We search among 10 crystals that contain oxygen for one whose transverse speed of sound equals 3.796 km/s to within 0.080 km/s. Each candidate is calculated in turn, using SevenNet-0 in SevenNet. Below, the candidates are listed together with their mean atomic mass, which is already known.

| candidate | structure | mean atomic mass (u) |
|---|---|---|
| LuY2Bi3O9 | P31m | 75 |
| Rb2Al2BiSbO7 | P3m1 | 51 |
| Li2Pd4BiAsO8 | P4mm | 53 |
| CaLi2MgP2O8 | P-3 | 19 |
| Ba2ZrTiO6 | P4mm | 51 |
| MgHfTiO5 | Amm2 | 41 |
| Ti2AlO5 | Cmcm | 25 |
| ZnSnBi2O6 | R3 | 70 |
| GdSiO | R-3m | 67 |
| Sc2TeO2 | I4/mmm | 50 |

The choice of candidates is guided by what earlier results show for crystals that contain oxygen, namely that those with a higher mean atomic mass mostly have a lower transverse speed of sound. Taking Sc2TeO2 first, we obtain 2.469 km/s. That result is too low, so a crystal with a lower mean atomic mass comes next: Ti2AlO5, whose mean atomic mass is 25 u. It gives 3.968 km/s. Since the value lies above the target, we turn to a crystal with a higher mean atomic mass, namely MgHfTiO5 with 41 u, and obtain 3.303 km/s. At this point the search comes to an end without finding the crystal it was after. Both the guiding rule and the earlier results indicate a mean atomic mass between 25 u and 41 u, but among the candidates not yet tried there is none whose mean atomic mass lies between these bounds. The closest of the computed values was that of Ti2AlO5, namely 3.968 km/s.